# How the share of Ca replaced by Nb controls the distance to the site's neighbours of CaF2 (fluorite)

In this exercise we ask at which share of Ca replaced by Nb the distance to the site's neighbours of CaF2 (fluorite) reaches 2.3186 Å, within 0.0004 Å. We answer the question with r2SCAN calculations in the unnamed code. For this task, the runs have been set up at 0, 5, 7.69 and 12.5 % and at no other settings.

We begin with a run at 0 %, which gives 2.3552 Å. Since the first run already sat at an end of the range and came out too high, the search can only move the other way. 7.69 % gives 2.3187 Å. This lies within the tolerance of the target, so the search ends here.